## On the biaxial strain in the plane normal to [001] required for a target band gap in GaCuSe2 (chalcopyrite)

The aim is to find the biaxial strain in the plane normal to [001] that brings the band gap of GaCuSe2 (chalcopyrite) to 0.06 eV within 0.01 eV, using LDA calculations performed in the unnamed plane-wave code. The available runs are restricted to the settings 0, +0.75, +1.5, +2.25 and +3 %.

At 0 %, the first run yields 0.17 eV.
Because the initial run was made at the extreme setting and its value was too high, the search could continue in one direction only. At +1.5 % the value is 0.09 eV.
A straight line through the last two runs reaches the target at about +2.06 %. The nearest available setting is +2.25 %, which gives 0.06 eV.
With this result the target of 0.06 eV is met within the tolerance, and the search ends.